Tuning the mean nearest-neighbour distance of BeTe (zinc blende) by share of Be replaced by Mg

Calculations with LDA, done in VASP 6.6.1, are used to find the share of Be replaced by Mg at which the mean nearest-neighbour distance of BeTe (zinc blende) comes to 2.56 Å, within a tolerance of 0.02 Å. For reference, the available settings are 0, 25, 75 and 100 %, and no others.

We begin at 0 %, which gives 2.41 Å. Since the first run already used the outermost setting and fell short, only one side of the range is left to try. With 25 %, the value comes out at 2.48 Å. A straight line through the last two runs reaches the target at about 54 %. The nearest available setting is 75 %, which gives 2.57 Å. The result meets the target within the tolerance, which ends the search after three runs.

All runs described so far appear in the following table, in the order they were carried out.

<table>
<tr><th>share replaced (%)</th><th>mean nearest-neighbour distance (Å)</th></tr>
<tr><td>0</td><td>2.41</td></tr>
<tr><td>25</td><td>2.48</td></tr>
<tr><td>75</td><td>2.57</td></tr>
</table>